### Which crystal to pick among crystals of space group I-4m2 for a target band gap

Among 10 crystals of space group I-4m2, the task is to find one with a band gap of 1.02 eV, within 0.09 eV. Candidates were run with PBE in Quantum ESPRESSO, one by one. For reference, here is the formation energy of every candidate, taken from previous calculations.

| candidate | formation energy (eV/atom) |
|---|---|
| Al4GaP5 | −0.59 |
| TiSnO4 | −2.27 |
| NbFeO4 | −1.99 |
| YNbO4 | −3.09 |
| Ga2TlSb3 | −0.04 |
| MgZn4O5 | −1.65 |
| ZrHfO4 | −3.45 |
| LaTaO4 | −3.12 |
| Ge3SnPb2 | 0.19 |
| Al3Ga2As5 | −0.43 |

Earlier results for crystals of space group I-4m2 show that those with a higher formation energy mostly have a smaller band gap. This guides the choice of the next candidate.

The first candidate is YNbO4, whose band gap comes out at 1.88 eV. The result lies above the target. We therefore moved to a higher formation energy and tried TiSnO4 (−2.27 eV/atom), which gives 2.34 eV. Here TiSnO4 moved the result away from the target, against expectation from the rule of thumb. The formation energy alone does not settle it, and we go on. Since the value is too high, the next candidate should have a higher formation energy. That is Al4GaP5, at −0.59 eV/atom, and it yields 1.63 eV. That is too high, so a crystal with a higher formation energy comes next: Ga2TlSb3, with a formation energy of −0.04 eV/atom. It gives 0.00 eV. A straight line through the last two results puts the target at a formation energy of about −0.38 eV/atom. Of the crystals left, Al3Ga2As5 comes nearest (−0.43 eV/atom), and it gives 0.99 eV. This crystal is the one we were looking for, so the search stops here.